**Which strain along [001] under uniaxial stress gives YBi2ClO4 (P4/mmm) the wanted volume per atom?**

Here I looked for the strain along [001] under uniaxial stress that gives YBi2ClO4 (P4/mmm) a volume per atom of 16.88 Å³, allowing a deviation of 0.02 Å³. All runs used revTPSS in VASP. Since the calculations can only be done at 0, +0.75, +1.5 and +2.25 %, the question really comes down to which of these settings gets closest.

At 0 %, the starting point, the result is 16.59 Å³.

The current result is too low, and stretching a crystal usually gives it more volume. Putting those two together, the next setting to try was +1.5 %. It gave 16.79 Å³.

Drawing a straight line through the last two results puts the target at roughly +2.18 %. The closest setting I could use is +2.25 %, and it gives 16.89 Å³.

This is close enough to the target of 16.88 Å³, and the search ends after three runs.